### Searching crystals that contain europium for a given formation energy

Calculations with PBEsol in VASP 6.6.1, done one candidate at a time, were used to find which of 14 crystals that contain europium has a formation energy of −2.7888 eV/atom, within 0.1000 eV/atom.

The volume per atom of each candidate is known from earlier calculations:

| candidate | volume per atom (Å³) |
|---|---|
| EuH2 (fluorite) | 13.66 |
| EuAg3 (Fm-3m) | 20.86 |
| KEuHfWO6 (F-43m) | 12.88 |
| SrEuSiGe3 (Imm2) | 22.91 |
| EuAu5 (P6/mmm) | 20.28 |
| SrEu2P2O8 (R-3m) | 12.48 |
| EuHfSO2 (P4/mmm) | 16.75 |
| EuNbO3 (cubic perovskite) | 12.85 |
| BaEuAl6Ru4 (P6/mmm) | 18.08 |
| EuSiSb2 (P3m1) | 30.96 |
| EuCd2Ag3 (Cmmm) | 21.51 |
| KEuAu2As2 (P-3m1) | 24.73 |
| EuRh2As2 (I4/mmm) | 17.94 |
| EuCdHgPd (F-43m) | 21.54 |

In crystals that contain europium, the volume per atom and formation energy have mostly moved together in earlier results: a larger volume per atom, a higher formation energy. That is used to pick the next candidate. EuH2 first: −0.6342 eV/atom. Too high, so next a crystal with a smaller volume per atom: SrEu2P2O8 (12.48 Å³), which gives −2.9619 eV/atom. Fitting a line through the last two results gives a volume per atom of roughly 12.57 Å³. Of the remaining crystals, EuNbO3 comes closest with 12.85 Å³, and gives −2.9237 eV/atom. The result is too low. KEuHfWO6, whose volume per atom is 12.88 Å³ and so larger, gives −2.8212 eV/atom. That is close enough to −2.7888 eV/atom to be within the tolerance, so this crystal is the one sought.